The question is at what pressure the lattice parameter a of Cd (hcp) equals 2.9224 Å, give or take 0.0030 Å. Each run is a PBEsol calculation in VASP. Calculations can be done at 0, 2, 4 and 8 GPa and at no other setting.

Run one is at 0 GPa and yields 2.9652 Å. We are too high at the moment. Since pressure usually shortens the lattice parameters, 2 GPa is the sensible next step. It comes out at 2.9431 Å. The linear estimate from the last two runs is about 3.9 GPa. The closest available setting is 4 GPa, and it gives 2.9244 Å. This meets the target, and we stop.